# Finding the share of K replaced by Rb that gives KF (rock salt) the lattice parameter a we want

The question was at which share of K replaced by Rb the lattice parameter a of KF (rock salt) reaches 5.571 Å, within 0.010 Å. I answered it with PET-MAD-S 1.6+D3(BJ) calculations in UPET 0.3.1. Only 0, 16.7, 66.7, 83.3 and 100 % are available as settings for these runs.

At 66.7 %, the first result was 5.496 Å. Too low, but with only one run I couldn't tell which way to move. A second run at 16.7 % gave 5.341 Å. The last two runs, joined by a straight line, point to roughly 91 %. I used 83.3 %, the closest available, and it gave 5.544 Å. A linear estimate from the last two runs gives about 92 %. Running at 100 %, the nearest setting available, gave 5.592 Å. Neither of the adjacent settings 83.3 % and 100 % gets within the tolerance, although 5.571 Å lies between what they give. The best of them is 100 %, with 5.592 Å. By linear interpolation the target would be reached at about 93 %, which is not one of the available settings.